# Finding the pressure that gives YCuO2 (P6_3/mmc) a chosen volume per atom

For YCuO2 (P6_3/mmc), the pressure is sought at which the volume per atom comes to 14.11 Å³ (within 0.06 Å³). The runs use PET-OMAD-S in UPET. The accessible settings are limited to 0, 3, 6, 9 and 12 GPa.

A first run at 0 GPa yields 15.05 Å³.

The result so far is too high. As pressure lowers the volume per atom, the search moves to 3 GPa, which yields 14.70 Å³.

Drawing a straight line through the last two results puts the target near 8.1 GPa. The run at 9 GPa, the nearest setting, gives 14.09 Å³.

The result is close enough to 14.11 Å³, and the search is complete after three runs.

The runs above, listed in the order in which they were carried out:

```
pressure (GPa)  volume per atom (Å³)
0                              15.05
3                              14.70
9                              14.09
```